The search covers 11 crystals that contain sulfur, looking for one with a density of 5.003 g/cm³, within 0.200 g/cm³. Each candidate is calculated separately with PBE in GPAW. For each candidate, the table below gives its mean atomic mass, which is known beforehand.

```
candidate,structure,mean atomic mass (u)
K3NaLi4S4,P-43m,25
Mg3Pb3Se4S2,P4mm,90
InCdS2Br,C2/m,74
TaCu3Te2S2,Cmm2,86
Na3Bi2PS6,P-3m1,59
Li2Sb2SeS3,Pm,54
CdHgS2,Pmn2_1,94
Na2S3,Cmc2_1,28
ZnIn2S4,spinel,60
MgPbS2,R3m,74
CsLi3S2,P-3m1,36
```

Within crystals that contain sulfur, earlier results link a higher mean atomic mass to a higher density in most cases. That link steers the choice. First up is ZnIn2S4, which gives 4.554 g/cm³. That is too low, so the next candidate should have a higher mean atomic mass: InCdS2Br, at 74 u. It gives 4.880 g/cm³. The value lies within the tolerance, which makes this crystal the answer to the search.